**Finding the pressure that gives Zr9Pd11 (I4/m) a chosen mean nearest-neighbour distance**

Runs with PBEsol in VASP are used to find the pressure that brings the mean nearest-neighbour distance of Zr9Pd11 (I4/m) to 2.7190 Å, within 0.0030 Å. Calculations are available only at 0, 4, 8 and 16 GPa.

At 0 GPa, the first run gives 2.7519 Å.
The value so far is too high. Since pressure usually brings the atoms closer together, the next setting is 8 GPa, which gives 2.7195 Å.
That lies close enough to the target of 2.7190 Å, and the search stops here.